Screening films that contain mercury for a target work function

I ask which of 12 films that contain mercury has a work function of 2.774 eV, within 0.060 eV, and calculate the work function for one candidate at a time with PBE in VASP 6.6.1. I list the mean nearest-neighbour distance of each candidate as found in earlier calculations.

```
candidate        crystal structure                    film  mean nearest-neighbour distance (Å)
Na2ZnHgSb2(100)                  –  9 Å, Hg at the surface                               2.9412
GaHg(001)                    P2_13                   8.6 Å                               2.7609
ZnHg(001)                        –  8 Å, Zn at the surface                               2.7255
InCuHg2P2(001)                   –  7 Å, Hg at the surface                               2.8271
Ni2HgSi(110)                P4/mmm                   4.0 Å                               2.4694
HgSb4(001)                  P2_1/c                  19.1 Å                               2.8432
ZnHgO2(110)                   Cmmm                  12.2 Å                               2.0330
KHg2(110)                     Imma                   9.0 Å                               3.2960
LaMgHg2(110)               Heusler                  10.5 Å                               3.1770
Zr4CuHg(101)                P4/mmm                   9.3 Å                               2.9318
HgPtPb4(100)                  I422                  15.1 Å                               2.9527
PrHg2(11-20)                P6/mmm                   5.1 Å                               3.2696
```

I choose candidates with the help of earlier results for films that contain mercury: in these, the mean nearest-neighbour distance and the work function mostly move in opposite directions, so a larger mean nearest-neighbour distance points to a smaller work function. For Na2ZnHgSb2(100), the first candidate, the result is 3.385 eV. To bring the value down I take PrHg2(11-20), whose mean nearest-neighbour distance of 3.2696 Å is larger. It yields 3.643 eV. With PrHg2(11-20) the value moved the wrong way, which shows that mean nearest-neighbour distance is not the only factor. I carry on. Since the result lies above the target, I choose a candidate with a larger mean nearest-neighbour distance. It is KHg2(110) (3.2960 Å), and the result is 2.782 eV. This crystal meets the target of 2.774 eV, so the search ends here.